Which pressure gives ScAgO3 (P6_3cm) the wanted lattice parameter c

The goal is the pressure that brings the lattice parameter c of ScAgO3 (P6_3cm) to 11.198 Å, with a tolerance of 0.005 Å. The runs use LDA in SIESTA 5.4.2. We can run calculations only at 0, 2, 4 and 8 GPa.

The search begins at 2 GPa, with a result of 11.221 Å. The value so far is too high. Since pressure usually shortens the lattice parameters, the search moves to 4 GPa, which gives 11.197 Å. With the result inside the tolerance around the target of 11.198 Å, the search finishes after two runs.